Target: an ionisation energy of 4.853 eV within 0.080 eV, among 9 films with (001) faces. Each candidate is calculated in turn with PBEsol in GPAW.

Earlier calculations give the band gap of each candidate:

```
candidate       crystal structure                     film  band gap (eV)
Y2HfO5(001)                  Cmcm                   16.1 Å           3.19
CsCNO(001)                   Pnma                   11.2 Å           4.46
CsAgCl2(001)                 Cmcm                    8.3 Å           2.71
KNaTe(001)                   Pnma                   13.9 Å           1.87
KVSe2(001)                   C2/c                    7.8 Å           0.27
Li3Cu2I5(001)                   –  15 Å, Cu at the surface           0.56
Ta2ZnO6(001)                   C2                   17.5 Å           3.88
Mg3Zn2O5(001)                Immm                   15.0 Å           1.33
Na3Li2Cl5(001)                  –  14 Å, Li at the surface           4.89
```

For films with (001) faces, earlier results link a larger band gap mostly to a higher ionisation energy. The choice of candidates follows this.

KNaTe(001) first. Its ionisation energy comes out as 3.557 eV.

Since the result falls short, the next pick has a larger band gap: Ta2ZnO6(001) at 3.88 eV, yielding 6.061 eV.

A straight line through the last two results puts the target at a band gap of about 2.91 eV. Nearest among those left is CsAgCl2(001) (2.71 eV), giving 5.409 eV.

No match found. The wanted crystal should have a band gap from 1.87 eV to 2.71 eV, and none of the remaining candidates lies there. The nearest result was that of CsAgCl2(001), 5.409 eV.